### Screening crystals that contain titanium by density

We screen 14 crystals that contain titanium for a density of 5.9 g/cm³, with a tolerance of 0.4 g/cm³. Each calculation uses EAM in LAMMPS 22 Jul 2025 and treats a single candidate.

The table below lists the known mean atomic mass of each candidate.

| candidate | structure | mean atomic mass (u) |
|---|---|---|
| TiTaMo2 | Imm2 | 105.2 |
| TiTaMo4 | P2/m | 102.1 |
| TiMo | P2_1/m | 71.9 |
| TiMo | Imma | 71.9 |
| TiAg3 | Imm2 | 92.9 |
| Zr2TiAl | R-3m | 64.3 |
| TiPt2 | Cmmm | 146.0 |
| TiAl9Ni2Pt3 | R3 | 66.2 |
| Ti3Ta | Fm-3m | 81.1 |
| TiMo | Cmme | 71.9 |
| Ti3Mo | Fm-3m | 59.9 |
| MgTi | P4/mmm | 36.1 |
| TiPt4Mo | F-43m | 154.0 |
| Ti4CoNiCu2 | P4mm | 54.5 |

Previous results on crystals that contain titanium indicate that the density is mostly higher where the mean atomic mass is higher. The search relies on this trend.

We start with TiMo (Imma), which gives 7.2 g/cm³. This exceeds the target. The next candidate has a lower mean atomic mass. We choose Ti3Mo, with 59.9 u, which yields 5.8 g/cm³. The search is complete after two runs, as this crystal meets the target within the tolerance.